We searched among 10 crystals that contain yttrium for one with an effective electron mass of 0.292 mₑ, within 0.050 mₑ, calculating the effective electron mass of one candidate at a time with r2SCAN+D3(BJ) in the unnamed plane-wave code. Before these calculations, the crystal structures had been relaxed with r2SCAN.

The table below lists the band gap of each candidate, taken from earlier calculations.

| candidate | structure | band gap (eV) |
|---|---|---|
| Y2CdS4 | spinel | 1.578 |
| YScAlGaN4 | Pm | 2.234 |
| Y2ScAg3O6 | C2/m | 2.742 |
| LuYAl2O6 | Imm2 | 5.133 |
| Y2ScGaN4 | Pm | 2.007 |
| YSc5In2N8 | R3m | 1.014 |
| YScO3 | Cm | 4.366 |
| YAl2InO6 | Cm | 3.371 |
| LuY2ScO6 | Cm | 4.498 |
| LaYAl2O6 | Imm2 | 4.671 |

For crystals that contain yttrium, earlier results indicated that a larger band gap mostly went with a larger effective electron mass. We used this to choose among the candidates.

The search started with Y2ScGaN4. Its effective electron mass was 0.393 mₑ. The last value exceeded the target, so Y2CdS4, with its smaller band gap of 1.578 eV, was calculated next, giving 0.263 mₑ. This crystal met the target within the tolerance, and the search ended after two runs.